This entry records a search among 15 crystals that contain indium for one with a minimum direct gap of 0.921 eV, within 0.100 eV. Candidates are calculated one after another with LDA, using CP2K. Each candidate's mean nearest-neighbour distance is already known from earlier work and is given in the table below.

```
candidate	structure	mean nearest-neighbour distance (Å)
Sc2AlInN4	P-4m2	2.022
AlIn3Sb3P	R3m	2.568
YScIn2N4	R-3m	2.301
Sc2GaInO6	P-6m2	2.017
ScIn3Cu4O8	C2/m	1.896
Al2In2SbP3	Amm2	2.445
YInAg2Se4	I-4	2.599
Sc2GaIn2N5	Imm2	2.189
Al3InSb4	R3m	2.655
Sc2GaInO6	R3	2.006
InAgAsCl	P3m1	2.530
Al2Ga3InP6	P3m1	2.353
In3AsP2	I-4m2	2.549
Al5InAs6	C222	2.451
AlIn2Sb3	P3m1	2.715
```

For crystals that contain indium, previous results suggest that the minimum direct gap is mostly smaller when the mean nearest-neighbour distance is larger, and the candidates are chosen with this in mind.

The first candidate is Sc2GaIn2N5, with a minimum direct gap of 1.230 eV. The result exceeds the target, so a crystal with a larger mean nearest-neighbour distance is needed. YScIn2N4, with 2.301 Å, gives 2.082 eV. Against expectation, the value for YScIn2N4 is further from the target, so the mean nearest-neighbour distance is only part of the picture. As the result is too high, the search moves to a larger mean nearest-neighbour distance, choosing Al3InSb4 (2.655 Å). This gives 0.876 eV. The search is complete after three runs, as this is the crystal sought.